# Tuning the maximum gap near the Fermi level of Se (P3_221) by means of the share of Se replaced by Te

This workflow searches for the share of Se replaced by Te that brings the maximum gap near the Fermi level of Se (P3_221) to 0.308 eV (tolerance 0.010 eV). Each run is a PBE+D3(BJ) calculation in GPAW 26.7.0. Calculations can be carried out only at 0, 1.85, 3.7 and 5.56 %, so any answer is restricted to these settings.

The first run, at 5.56 %, gives 0.226 eV. With the first run at the limit of the range giving too low a value, the remaining settings all lie on one side of it. Of these, 1.85 % is taken next. The result is 0.394 eV. A linear estimate from the last two results puts the target at roughly 3.7 %, so the next run is at 3.7 %. It gives 0.305 eV. With this value inside the tolerance, the workflow finishes.